At which isotropic strain does the energy above the undeformed crystal of BaAg2GeS4 (I-42m) equal 7.3 meV/atom, within 2.0 meV/atom? PBE calculations in the unnamed code are used to answer this. Runs are available at -3, -2.25, -1.5 and -0.75 % and at no intermediate or further settings.

At -0.75 %, the first calculation gives 1.9 meV/atom.

So far the result is too low. From physics, the energy rises as the crystal is deformed further. Accordingly, -1.5 % was run next, and it gave 8.0 meV/atom.

This is sufficiently close to the target of 7.3 meV/atom, so the search ends after two runs.